### Finding the biaxial strain in the (001) plane that gives Si (diamond) a chosen mean nearest-neighbour distance

Our task is to find the biaxial strain in the (001) plane that brings the mean nearest-neighbour distance of Si (diamond) to 2.377 Å, within 0.002 Å. Each trial is a calculation with EDIP, run in LAMMPS. The choice is restricted. Runs are possible at 0, +1, +2 and +3 %, and not at values in between.

At 0 %, the starting point, the value comes out as 2.351 Å. Here the result is too low. Since stretching a crystal usually moves its atoms apart, we can tell where to look rather than guess. The next run uses +1 %, and it yields 2.361 Å. From the last two points, a straight line predicts the target at roughly +2.6 %. At +3 %, the nearest available setting, we get 2.380 Å. The target lies between the results at +1 % and at +3 %. So the next run is at +2 %, between the two. It gives 2.371 Å. We have now tried +2 % and +3 %, which sit next to each other among the settings. Their results lie on either side of 2.377 Å, but neither is close enough. The best we can report is +3 %, with 2.380 Å. A straight line between the two points meets the target at roughly +2.7 %.